Out of 11 crystals that contain antimony, one with an extinction coefficient at 193 nm of 1.68 is sought, within 0.06. Each candidate is calculated in turn with r2SCAN in VASP.

The band gap of each candidate is known from earlier calculations:

```
candidate,band gap (eV)
ScAg2SbS4 (P2/m),0.5
Al3B3SbP2N3 (P31m),0.9
CaMg2SbN (P4/mmm),0.5
ZnIn2SnSb4 (Pmm2),0.0
GaBSbAs (Pmm2),0.0
GaInSbAs (Pmm2),0.0
CuSiSbS (R3m),0.4
Ba2BiSbO6 (R-3),2.3
ZnIn2SnSb4 (Amm2),0.0
BaSrSb2O6 (Cm),1.1
In3SbAsP (Pm),0.0
```

The search relies on a trend seen in earlier results for crystals that contain antimony. Those with a larger band gap mostly have a lower extinction coefficient at 193 nm.

For a start, GaBSbAs is taken. Its extinction coefficient at 193 nm is 2.78.

That is too high, so the next candidate has a larger band gap: BaSrSb2O6, with 1.1 eV. It gives 0.76.

The result is below the target. A crystal with a smaller band gap is next, CuSiSbS at 0.4 eV, and it gives 2.23.

Since the value is too high, ScAg2SbS4 is chosen next for its larger band gap, 0.5 eV. It gives 1.69.

This crystal is the one that was looked for, and the search ends after four runs.